The task was to find the share of P replaced by As that brought the volume per atom of TaNbP2 (Cm) to 17.205 Å³, within 0.080 Å³. Each run was an r2SCAN calculation done in VASP 6.6.1. We could only run calculations at 0, 16.7, 50, 83.3 and 100 %, so we limited the search to these settings.

At 100 %, the first calculation gave 17.484 Å³. We had started at one end of the range, and the result there was already too high. Because no setting lay further out on that side, the search could only continue in the other direction. The next run used 50 % and returned 16.651 Å³. A linear estimate from the last two runs put the target near 83 %. We used 83.3 %, the closest setting we could take, and obtained 17.208 Å³. That result fell within the tolerance of the target, and we ended the search after three runs.

To review the procedure, the table below shows every run in the order in which it was performed.

| share replaced (%) | volume per atom (Å³) |
|---|---|
| 100 | 17.484 |
| 50 | 16.651 |
| 83.3 | 17.208 |